Minimum direct gap of AlGaIn2O6 (R3) as a function of biaxial strain in the (0001) plane: locating a target value

The aim is to find the biaxial strain in the (0001) plane at which the minimum direct gap of AlGaIn2O6 (R3) reaches 3.53 eV, to within 0.02 eV. This is answered with HSE06@PBE calculations in GPAW 26.7.0. The crystal structures were relaxed beforehand with PBE, a different method from the one used for the values here. Runs may be carried out at -3, -2, -1 and 0 %, and at no other settings.

Starting at 0 % yields 3.49 eV. Next is -2 %, which gives 3.69 eV. It was chosen because the first run, at an extreme of the range, gave a value below the target, so only one side of the range was left to search.

The target therefore lies between the results at -2 % and 0 %, so the next run is at -1 %, between the two. It gives 3.60 eV. Between the adjacent settings -1 % and 0 % the result crosses 3.53 eV, but neither result is within tolerance, so no available setting qualifies. The closest is 0 % (3.49 eV). Interpolating linearly between them gives an estimate of about -0.4 %.

All runs discussed in this section are collected in the table below, in chronological order.

<table>
<tr><th>strain (%)</th><th>minimum direct gap (eV)</th></tr>
<tr><td>0</td><td>3.49</td></tr>
<tr><td>-2</td><td>3.69</td></tr>
<tr><td>-1</td><td>3.60</td></tr>
</table>